Let us find the strain along [001] under uniaxial stress at which Zr2Ta5C7 (C2/m) reaches a mean nearest-neighbour distance of 2.2221 Å, to within 0.0009 Å. We try settings one at a time, calculating each with the unnamed code at the PBEsol level. The available settings are limited to -1.6, -0.8, 0, +0.8 and +1.6 %.

The first run, at 0 %, gives 2.2236 Å. The value so far is too high. Since stretching a crystal usually moves its atoms apart, the next setting should be -1.6 %. It gives 2.2125 Å.

Since the target falls between the runs at -1.6 % and 0 %, the next setting is -0.8 %, in between. The result is 2.2192 Å. The search ends without a match. The target of 2.2221 Å falls between -0.8 % and 0 %, two neighbouring settings, and neither is close enough. The better of them is 0 %, at 2.2236 Å. A straight line between their results crosses the target at about -0.27 %.